**Solving for pressure at a prescribed volume per atom of SrZnOsO4 (I4mm)**

Target: a volume per atom of 12.67 Å³ within 0.02 Å³ for SrZnOsO4 (I4mm). Variable: pressure. Calculations: PBEsol, the unnamed code. The admissible settings are 0, 1.5, 3 and 6 GPa, and no others.

First run, at 0 GPa: 12.80 Å³.

Result so far: too high. Known relation: pressure lowers the volume per atom. Next setting accordingly: 1.5 GPa. Value: 12.67 Å³. 12.67 Å³ at 1.5 GPa is within the tolerance. Search finished after two runs.